Among 11 crystals of three elements, one is sought whose formation energy is -2.5828 eV/atom within 0.1000 eV/atom. Calculations with r2SCAN in the unnamed plane-wave code are run on one candidate after another.

For reference, the table below gives the mean nearest-neighbour distance of the candidates, taken from earlier calculations.

```
candidate          mean nearest-neighbour distance (Å)
In2AsP (R-3m)                                     2.78
LuAsO4 (I4_1/amd)                                 1.78
Sc2GaN3 (Cmc2_1)                                  2.00
CuScO2 (P6_3/mmc)                                 1.90
Ti2VC3 (Immm)                                     2.12
Al2SbAs (Pmn2_1)                                  2.51
ZnSiN2 (P-6m2)                                    1.91
FePI (Pmn2_1)                                     2.38
VCu3O4 (I-42m)                                    1.86
Ti5V3O16 (P1)                                     1.84
ScBiO3 (R-3c)                                     2.14
```

Earlier results for crystals of three elements show that those with a larger mean nearest-neighbour distance mostly have a higher formation energy. We use this to choose the next candidate. First up is Ti5V3O16, with a formation energy of -3.0508 eV/atom. Since the result is too low, we turn to Sc2GaN3, which has a larger mean nearest-neighbour distance (2.00 Å). It gives -1.4833 eV/atom. The linear estimate is a mean nearest-neighbour distance of about 1.89 Å. CuScO2, whose mean nearest-neighbour distance is 1.90 Å, comes nearest and gives -2.6016 eV/atom. That fits the target of -2.5828 eV/atom. The crystal is found after three runs.